Adjustment of biaxial strain in the (010) plane to reach a set mean nearest-neighbour distance for TiO2 (Pbcn)

The question was at which biaxial strain in the (010) plane the mean nearest-neighbour distance of TiO2 (Pbcn) would be 1.899 Å, with a tolerance of 0.002 Å. It was answered by runs with PET-OMat-S in UPET. Calculations could be carried out only at -2.4, -1.2, 0, +1.2 and +2.4 %.

At -2.4 %, the starting point, the result was 1.865 Å. The result up to this point was too low. Because stretching a crystal usually moves its atoms apart, the setting was changed to 0 %. This gave 1.880 Å.

From the last two runs, a linear estimate placed the target at roughly +3.0 %. The nearest setting available was +2.4 %, which gave 1.899 Å. The target of 1.899 Å was thereby met within the tolerance, and the search ended after three runs.

The runs were entered in the following table in the order in which they were performed.

| strain (%) | mean nearest-neighbour distance (Å) |
|---|---|
| -2.4 | 1.865 |
| 0 | 1.880 |
| 2.4 | 1.899 |